### Tuning the surface energy of ZnSiN2 (P3m1) by thickness of a film with (11-20) faces

Aim of this experiment: find the thickness of a film with (11-20) faces that brings the surface energy of ZnSiN2 (P3m1) to 1.247 J/m² (tolerance 0.020 J/m²). Method: PBE, as implemented in CP2K. The runs can only be carried out at the following settings: 4.6, 6.2, 7.7 and 9.2 Å.

At 9.2 Å, the first calculation gives 0.880 J/m². We started at the edge of the range of settings, and the value obtained there falls short of the target. This leaves only one side open. The second step therefore takes 6.2 Å, and the calculation returns 0.967 J/m².

The last step went the right way but not far enough. We go further, to 4.6 Å, and obtain 1.238 J/m². The target is reached within the tolerance after three runs, and the search is complete.